**Selecting a crystal from crystals that contain bromine by its effective hole mass**

Here 9 crystals that contain bromine are screened for an effective hole mass of 1.67 mₑ, within 0.05 mₑ. The effective hole mass of each candidate is computed separately with optB88-vdW in CP2K.

The table below lists the minimum direct gap for each candidate. The values come from earlier calculations.

```
candidate,structure,minimum direct gap (eV)
Ge3I4Br2,P-3m1,1.1
AuBr,I4_1/amd,1.7
KInBrCl,Amm2,2.2
Ti2BrN2Cl,Pmm2,0.6
BiBrO,P4/nmm,2.3
MgBrF,P6_3/mmc,3.5
CdGe2Br6,P-3m1,2.2
Ca2AsBr,P-6m2,1.2
Pb3I5Br,P3m1,2.1
```

Within crystals that contain bromine, earlier results show a trend. Those whose minimum direct gap is larger mostly have an effective hole mass that is larger. This trend guides which candidate is taken next.

The first candidate is Ge3I4Br2. Its effective hole mass comes out as 1.56 mₑ. Since the result is too low, Ca2AsBr is chosen next for its larger minimum direct gap of 1.2 eV. It yields 0.84 mₑ. The result for Ca2AsBr moved away from the target, against the rule of thumb. The minimum direct gap is therefore not all that counts. A result that is too low calls for a larger minimum direct gap. The candidate BiBrO has 2.3 eV. It yields 1.15 mₑ. Being below the target, this calls for a candidate with a larger minimum direct gap. MgBrF, at 3.5 eV, gives 1.71 mₑ. This value is within the tolerance. The search thus ends after four runs with this crystal.